Which of 9 crystals of three elements has a formation energy of -0.41 eV/atom, within 0.05 eV/atom, is settled here by calculating the candidates one after another with PBEsol in VASP. Values of the mean nearest-neighbour distance, known from earlier calculations, are collected below for all candidates.

```
candidate        mean nearest-neighbour distance (Å)
TiNbCl6 (Fm-3m)                                2.371
Ba4Si5Ge3 (C2)                                 2.695
GaIn3P4 (Amm2)                                 2.453
Ga2In3N5 (C2/m)                                2.143
HfTi2N3 (P-3m1)                                2.143
Co3Sn2S2 (R-3m)                                2.282
NbPdSi (Pnma)                                  2.496
HfTi2N3 (R32)                                  2.130
WTeO6 (P4/mbm)                                 1.906
```

For crystals of three elements, earlier results indicate that a larger mean nearest-neighbour distance usually comes with a higher formation energy. The search uses this as a guide. First, HfTi2N3 (R32) is calculated, giving a formation energy of -1.59 eV/atom. With the value too low, NbPdSi follows, having a larger mean nearest-neighbour distance of 2.496 Å. It gives -0.77 eV/atom. From a straight line through the last two points, a mean nearest-neighbour distance of about 2.657 Å should meet the target. The nearest candidate left is Ba4Si5Ge3, at 2.695 Å, giving -0.44 eV/atom. This crystal is therefore the one that was sought.